The question is at which share of Si replaced by Ge the transverse speed of sound of SiC (zinc blende) reaches 5.22 km/s, within 0.10 km/s. Calculations with r2SCAN in VASP 6.6.1 answer it. Only the settings 0, 25, 50, 75 and 100 % are available for runs.

The search starts at 25 %. The value there is 6.94 km/s.

The target is lower. With one run only, the way to go is unclear. The next run is at 75 %. It gives 5.66 km/s.

A straight line through the last two runs reaches the target at about 92 %. The nearest available setting is 100 %. It gives 5.23 km/s.

This value counts as a match for the target of 5.22 km/s. The search ends here.